Tuning the density of Cd4Te2SeS (P3m1) through the biaxial strain in the (0001) plane

The question here is which biaxial strain in the (0001) plane brings the density of Cd4Te2SeS (P3m1) to 5.40 g/cm³ within 0.01 g/cm³. It is answered with PBE calculations in GPAW. The choice is limited to -1.5, -0.75, 0, +0.75 and +1.5 %, because runs were possible only at these settings.

A first run at 0 % results in 5.35 g/cm³.

Up to this point the value was too low. It is known that stretching a crystal usually lowers its density, so the search moved to -0.75 % and obtained 5.40 g/cm³.

This is within the tolerance, so the search ended after two runs.